Selecting from films that contain bismuth by ionisation energy

Which of 14 films that contain bismuth has an ionisation energy of 4.8 eV, to within 0.1 eV? Each candidate is calculated in turn with r2SCAN in VASP. Structural relaxation was carried out separately, with PBE, before these values were calculated.

The candidates and their band gap, taken from earlier calculations, are shown below.

```
candidate	crystal structure	film	band gap (eV)
Li2NbBiO6(11-20)	R-3	10.5 Å	1.062
Bi2Se3(100)	Pnma	5.8 Å	1.305
Bi2TeO2(101)	I4/mmm	3.8 Å	1.155
NaLi2Bi(0001)	–	8 Å, Na at the surface	0.379
Bi2SO2(101)	I4/mmm	11.1 Å	2.070
CuBiSeO(100)	P4/nmm	7.9 Å	0.691
CaMg2Bi2(11-20)	P-3m1	9.6 Å	1.031
NaBiS2(010)	Fdd2	8.8 Å	1.470
BiSI(010)	Pnma	8.3 Å	2.436
InBi(110)	zinc blende	9.7 Å	0.323
Bi2SeO2(101)	I4/mmm	11.2 Å	1.663
BiSb(010)	P2_1/m	11.2 Å	0.238
BiSeI(010)	Pnma	8.4 Å	2.214
LiBiO3(11-20)	R-3c	8.2 Å	0.395
```

In earlier results for films that contain bismuth, those with a larger band gap have mostly had a higher ionisation energy. This trend, which holds for films that contain bismuth, is used to guide the choice.

The first calculation, for NaLi2Bi(0001), gives an ionisation energy of 1.9 eV.

The value is below the target. The next candidate has a larger band gap: Bi2SeO2(101), at 1.663 eV, which gives 4.8 eV.

This is the crystal being sought, so the search ends here.